## Worked exercise: setting the Debye temperature of In4As3P (Pmm2) through the share of In replaced by Al

The exercise asked at which share of In replaced by Al the Debye temperature of In4As3P (Pmm2) reached 291 K, within 7 K. Calculations with PBE in VASP were used to answer it. Only 25, 50, 75 and 100 % were open to calculation, so the answer had to be chosen from among these values.

The first run, at 25 %, gave 275 K.

With the first run at the end of the available range and its result too low, every remaining candidate lay on one side. We took 50 % next and obtained 310 K.

Between 25 % and 50 % there were no further settings to try. The target, 291 K, lay between their results, and both missed it by more than the tolerance. The closest result was 275 K, from 25 %. A linear interpolation reached the target at about 36 %.